We searched for the strain along [0001] under uniaxial stress that brought the density of MgHgO2 (R-3m) to 8.010 g/cm³, to within 0.008 g/cm³, using r2SCAN calculations in VASP. Only a fixed set of settings was available for the simulations: -1.2, 0, +1.2 and +2.4 %.

The first run, at 0 %, gave 7.984 g/cm³. The value so far was too low. Since stretching a crystal usually lowers its density, the next run used −1.2 %, which gave 8.025 g/cm³. The search ended without a match. Between −1.2 % and 0 %, adjacent in the list of settings, the result passed through 8.010 g/cm³, but neither run was close enough. The nearer result belonged to −1.2 %, at 8.025 g/cm³. Drawing a straight line between the two suggested the target would be reached at roughly −0.8 %.